At what pressure does Ti2InC (P6_3/mmc) reach a density of 6.42 g/cm³, within 0.02 g/cm³? I addressed this with a series of PBEsol calculations in the unnamed plane-wave code. Calculations can be carried out only at the following settings: 0, 3, 6, 9 and 12 GPa.

The initial calculation at 0 GPa resulted in 6.30 g/cm³.
The value obtained so far was too low. Since pressure raises the density, I chose 3 GPa as the next setting, which gave 6.43 g/cm³.
With 6.43 g/cm³ at 3 GPa, the target of 6.42 g/cm³ is met after two runs in total.